# Searching crystals that contain magnesium for a target formation energy

Out of 14 crystals that contain magnesium, we look for one with a formation energy of -2.54 eV/atom, within 0.09 eV/atom, and compute the formation energy one candidate at a time with MACE-MPA-0 in MACE.

Earlier calculations already give the volume per atom of each candidate, so we list them here.

| candidate | volume per atom (Å³) |
|---|---|
| Mg2AlCuTe4 (I-42m) | 31.297 |
| Mg5Zn3Se8 (R3m) | 20.478 |
| RbMgHBr2 (Pmmm) | 25.151 |
| Mg5HgO6 (Cmmm) | 10.708 |
| Mg2ZrHfO6 (P4/mmm) | 13.778 |
| BaCaMg2O4 (P4/mmm) | 14.559 |
| MgZn4S3O2 (Imm2) | 16.871 |
| KMg9Co2 (P6/mmm) | 23.838 |
| Mg2Mn3AlSe8 (R-3m) | 23.074 |
| MgZn3Se2S2 (Cmm2) | 22.718 |
| LiMg2Ag3 (P-3m1) | 17.884 |
| Mg2CdAsP (Pmm2) | 21.028 |
| LaLuMgSe4 (I4mm) | 26.087 |
| MgSi2GeO7 (C2) | 10.650 |

If we look at earlier results for crystals that contain magnesium, a larger volume per atom mostly comes with a higher formation energy. We choose the next candidate with that in mind.

The first candidate is MgZn4S3O2, which gives -1.23 eV/atom. The result is above the target, so we go for a smaller volume per atom. With Mg5HgO6, at 10.708 Å³, we get -2.29 eV/atom. That lands too high. We choose MgSi2GeO7, which has a smaller volume per atom of 10.650 Å³, and get -2.60 eV/atom. That is the one we want, so we stop the search after three runs.